This part of the data set asks which of 13 films with (11-20) faces has an ionisation energy of 4.519 eV, within 0.100 eV. The ionisation energy is calculated for one candidate at a time with PBE in VASP. The crystal structures had been relaxed with LDA before these calculations were made.

Earlier calculations give the band gap for every candidate, as shown in the following table.

```
candidate	crystal structure	film	band gap (eV)
NaAlSeS(11-20)	R3m	16.2 Å	1.9
GaInSb2(11-20)	R3m	8.9 Å	0.7
NaCNO(11-20)	R3m	6.9 Å	4.6
YScAlN3(11-20)	P3m1	6.3 Å	1.4
AlGaSbAs(11-20)	P3m1	4.1 Å	1.6
MgGeO3(11-20)	R-3	9.8 Å	2.8
LiAsO3(11-20)	R-3	9.6 Å	3.0
MgSnN2(11-20)	R3m	10.1 Å	0.2
MgSnSeS(11-20)	R3m	3.9 Å	2.3
Y3C2Br(11-20)	P-3m1	7.2 Å	0.4
GaInN2(11-20)	–	8 Å, In at the surface	0.8
Pb3TeSeS(11-20)	P3m1	8.6 Å	1.0
SbAs(11-20)	R3m	6.1 Å	0.2
```

For films with (11-20) faces, the band gap and the ionisation energy have mostly risen together in earlier results. Those with a larger band gap tend to have a higher ionisation energy, and this guides the choice.

1. First, Y3C2Br(11-20) is calculated. Its ionisation energy is 2.572 eV.
2. To bring the result up, the search picks a crystal with a larger band gap: NaAlSeS(11-20) (1.9 eV). It gives 4.867 eV.
3. By a linear estimate from the last two results, the target corresponds to a band gap near 1.7 eV. The closest remaining candidate is AlGaSbAs(11-20) (1.6 eV), which yields 5.330 eV.
4. Contrary to the rule of thumb, AlGaSbAs(11-20) moved the result away from the target. The band gap alone does not decide the outcome, and the search goes on. To bring the result down, the search picks a crystal with a smaller band gap: GaInN2(11-20) (0.8 eV). It gives 5.304 eV.
5. Too high, so the next choice is GaInSb2(11-20), whose band gap is smaller (0.7 eV). The result is 4.525 eV.

This crystal fits the search, and no further candidates are needed.